### Locating a crystal of a given minimum direct gap among crystals of four elements

Which of 9 crystals of four elements reaches a minimum direct gap of 1.602 eV within 0.050 eV? We answer this by calculating each candidate in turn with PBE0 in VASP. The structures come from a prior relaxation with PBE+D3(BJ). The table lists the mean atomic mass of each candidate, which is already known.

```
candidate    structure  mean atomic mass (u)
GaH4NF4         I4/mcm                    16
InSb3Te3Se3        R3m                   110
W3MoTe2Se6        Pmm2                   115
Ga4Te2SeS         P3m1                    81
CuSbP2Se6        P-31c                    72
BiSb3Te4S2          Cm                   115
CaScH2N          P-6m2                    20
Hf2TiSe3S3        P3m1                    82
InBi3Se3S3         R3m                   107
```

Among crystals of four elements, a higher mean atomic mass mostly goes with a smaller minimum direct gap, according to earlier results. The search uses this to pick the next candidate.

The search starts with InSb3Te3Se3 and yields 1.184 eV.

Too low. The next candidate, InBi3Se3S3, has a lower mean atomic mass (107 u) and yields 1.569 eV.

This crystal is the one the search looks for, so it ends here.